## Dependence of the volume per atom of P4SeS5 (Cm) on pressure

The pressure at which P4SeS5 (Cm) has a volume per atom of 18.49 Å³ (tolerance 0.07 Å³) is determined from a series of PBE+D3(BJ) calculations with the unnamed code. Calculations are available only at 0, 0.5, 1 and 2 GPa.

Run 1: 0 GPa, result 19.09 Å³. It is known that pressure lowers the volume per atom. As the value so far is too high, the search continued with 1 GPa. The result was 18.37 Å³.

Since the results at 0 GPa and 1 GPa bracket the target, 0.5 GPa is tried next and gives 18.70 Å³. No setting meets the tolerance. The neighbouring settings 0.5 GPa and 1 GPa bracket the target 18.49 Å³, but neither result is close enough. The closest is 1 GPa, with 18.37 Å³. Linear interpolation between the two results reaches the target at about 0.82 GPa.